### Screening of crystals of space group C2/m that contain nitrogen with respect to effective hole mass

Which of 12 crystals of space group C2/m that contain nitrogen has an effective hole mass of 0.41 mₑ, within 0.01 mₑ, was determined by calculating the effective hole mass of the candidates one by one with PBE in SIESTA 5.4.2. All calculations were performed on geometries previously relaxed with PBEsol.

Values of the band gap are available from earlier calculations for all candidates and are collected in the following table.

```json
[
  {"candidate": "LaSc4InN6", "band gap (eV)": 0.866},
  {"candidate": "Sc3GaN4", "band gap (eV)": 0.561},
  {"candidate": "ScAl6GaN8", "band gap (eV)": 2.636},
  {"candidate": "Sc9Al2InN12", "band gap (eV)": 0.458},
  {"candidate": "YSc4InN6", "band gap (eV)": 0.763},
  {"candidate": "Sc9AlIn2N12", "band gap (eV)": 0.630},
  {"candidate": "Sc4GaInN6", "band gap (eV)": 1.013},
  {"candidate": "Sc4InN5", "band gap (eV)": 0.717},
  {"candidate": "Sc3BiN4", "band gap (eV)": 0.621},
  {"candidate": "Sc5Al2N7", "band gap (eV)": 0.335},
  {"candidate": "YAl6GaN8", "band gap (eV)": 2.733},
  {"candidate": "Sc2Al2InN5", "band gap (eV)": 1.757}
]
```

Among crystals of space group C2/m that contain nitrogen, a larger band gap has been found in earlier results to go mostly with a larger effective hole mass, and the selection was guided accordingly.

The calculation for Sc9AlIn2N12, chosen as the first candidate, yielded 0.44 mₑ. This result is too high, so a crystal with a smaller band gap was chosen next: Sc5Al2N7, whose band gap is 0.335 eV. It gave 0.40 mₑ. Since this result lies within the tolerance, the search was concluded with this crystal.